Sought here is the biaxial strain in the (0001) plane that gives Al6AsP5 (P3m1) a maximum zone-centre phonon frequency without LO shift of 477 cm⁻¹ within 1 cm⁻¹. The values come from PBEsol in VASP. Runs are possible only at -1, 0, +1 and +2 %.

At 0 %, the first run gives 471 cm⁻¹. That is too low, and one run does not show which way to go, so a second run follows at +1 %. It gives 466 cm⁻¹. Following a straight line through the last two runs leads to about -1.2 %. At -1 %, nearest to that, the result is 477 cm⁻¹. The target of 477 cm⁻¹ is met within the tolerance, and the search is complete after three runs.